Target: a substitution energy of 3.552 eV, within 0.100 eV. Candidates: 14 indium-doped crystals. Each is calculated in turn with PBE, using VASP. Earlier calculations give the distance to the site's neighbours of each candidate:

```
candidate  crystal structure                             defect  mean distance to neighbours (Å)
ZnAl                    R-3m         In-doped, cell of 32 atoms                           2.9329
ZrSn2S6                    –  In-doped, sheet, cell of 27 atoms                           2.6696
GeSnSe4                  I-4         In-doped, cell of 30 atoms                           2.6359
Al2SbAs                P-4m2         In-doped, cell of 32 atoms                           2.7403
MgCd3               P6_3/mmc         In-doped, cell of 24 atoms                           3.1739
Sc2GeTe4               I-4m2         In-doped, cell of 35 atoms                           3.0666
Mg2CdAsP                P3m1         In-doped, cell of 30 atoms                           2.6918
NiSi2               fluorite         In-doped, cell of 24 atoms                           2.4927
CaSnF6                   R-3         In-doped, cell of 32 atoms                           2.0944
MnPt3             Cu3Au type         In-doped, cell of 32 atoms                           2.8345
GaAl3N4               Pmc2_1         In-doped, cell of 32 atoms                           2.1147
ZrTiSn2O6                R3m         In-doped, cell of 40 atoms                           2.0999
LaNi2SiSn               I4mm         In-doped, cell of 25 atoms                           2.7442
ScAlO3                   R32         In-doped, cell of 40 atoms                           2.1789
```

For indium-doped crystals, a larger distance to the site's neighbours has mostly gone with a lower substitution energy in earlier results, and the choice follows this.

Starting with In-doped NiSi2, the calculation gives 1.052 eV. Too low, so next a crystal with a smaller distance to the site's neighbours: In-doped CaSnF6, at 2.0944 Å. It gives 3.638 eV. With this result the target 3.552 eV is met, and this crystal is the answer.